**Finding a crystal of chosen net spin moment per atom among crystals of the Cu3Au type**

Target: a net spin moment per atom of 1.610 μB, within 0.050 μB, among 11 crystals of the Cu3Au type. Each candidate is calculated in turn using LDA in PySCF. The geometries used were relaxed with PBEsol in advance. Below is the density of states near the Fermi level of each candidate, taken from earlier calculations.

```
candidate  DOS within 0.2 eV of the Fermi level (states/eV per atom)
GdIr3                                                           1.01
GdSn3                                                           0.48
FeNi3                                                           0.70
Mn3Pt                                                           1.22
FeCo3                                                           1.02
GdRu3                                                           1.34
Fe3Pt                                                           1.08
Ni3Pt                                                           1.61
CoNi3                                                           1.50
GdPt3                                                           0.66
Fe3Ge                                                           0.81
```

Among crystals of the Cu3Au type, a higher density of states near the Fermi level has mostly gone with a smaller net spin moment per atom in earlier results. The choice follows this.

Starting with GdSn3, the calculated net spin moment per atom is 1.799 μB.

That is too high. The next candidate has a higher density of states near the Fermi level: GdPt3 (0.66 states/eV per atom), which gives 1.757 μB.

A linear estimate from the last two results places the target near a density of states near the Fermi level of 1.29 states/eV per atom. The closest remaining candidate is GdRu3, at 1.34 states/eV per atom, which gives 1.592 μB.

This crystal is the one sought, and the search ends.